**Searching crystals of space group Pmm2 that contain molybdenum for a chosen minimum optical phonon frequency**

Among 15 crystals of space group Pmm2 that contain molybdenum, we calculate the minimum optical phonon frequency of one candidate at a time with PBEsol in the unnamed plane-wave code, looking for one within 5 cm⁻¹ of 86 cm⁻¹.

From previous calculations, the candidates have these values of mean nearest-neighbour distance:

| candidate | mean nearest-neighbour distance (Å) |
|---|---|
| NbMoN2 | 2.1871 |
| WMoSiGe | 2.5219 |
| WMoSiN | 2.2550 |
| TaMoN2 | 2.1840 |
| Ti2NbMoSi4 | 2.6055 |
| TaWMo2N4 | 2.1604 |
| Nb3MoN4 | 2.1724 |
| Mo2SiC | 2.2687 |
| TaWMo2P4 | 2.4501 |
| HfTi2MoN4 | 2.1304 |
| Ta2WMoC4 | 2.2073 |
| TaMoCN | 2.1955 |
| AgPtMo2 | 2.7115 |
| Ta2WMoN4 | 2.1875 |
| Ti2VMoSi4 | 2.5592 |

Among crystals of space group Pmm2 that contain molybdenum, a larger mean nearest-neighbour distance has mostly gone together with a lower minimum optical phonon frequency in earlier results. That helps decide which candidate to try.

Our first calculation, for HfTi2MoN4, gives 182 cm⁻¹. The result is above the target, so we turn to a crystal with a larger mean nearest-neighbour distance, namely Ti2VMoSi4 (2.5592 Å), which gives 120 cm⁻¹. The value lies above the target. A crystal with a larger mean nearest-neighbour distance should help, so AgPtMo2 (2.7115 Å) is next, giving 89 cm⁻¹. This is the crystal we were looking for.